The in-plane stress of LiFe6Ge4 (R-3m) as the biaxial strain in the (0001) plane is varied

The task is to find the biaxial strain in the (0001) plane at which LiFe6Ge4 (R-3m) has an in-plane stress of −6.5 GPa, to within 0.6 GPa, using calculations with PBEsol in GPAW 26.7.0. The calculations in this exercise can only be run at the following settings: -1.5, -0.75, +0.75 and +1.5 %.

The first calculation, at +1.5 %, yields 4.7 GPa. Our current result is too high, and we know that more stretching needs more tensile stress. This tells us which side of the range to search, and the next run, with −0.75 %, gives −3.0 GPa. If we draw a straight line through the two most recent results, it meets the target near −1.77 %. We therefore run at −1.5 %, the closest setting we can use, and get −6.3 GPa. The result is within the accepted tolerance, so we can stop.